Problem: at which strain along [11-20] under uniaxial stress does the mean nearest-neighbour distance of BN (P6_3/mmc) reach 1.4456 Å, within 0.0020 Å? Calculations with rev-vdW-DF2 in VASP answer this. Only the following settings are available for calculation: -2.4, -1.2, 0, +1.2 and +2.4 %.

The search begins at 0 %, where the value is 1.4491 Å. The current result is too high. It is known that stretching a crystal usually moves its atoms apart. The search therefore moves to -2.4 %, which yields 1.4301 Å. The target is enclosed by the runs at -2.4 % and 0 %. At -1.2 %, between them, the value is 1.4394 Å. No setting meets the tolerance. The target 1.4456 Å lies between the results for -1.2 % and 0 %, which are neighbours, but neither result is close enough. The closest is 0 %, with 1.4491 Å. A straight line between the two results reaches the target at about -0.4 %.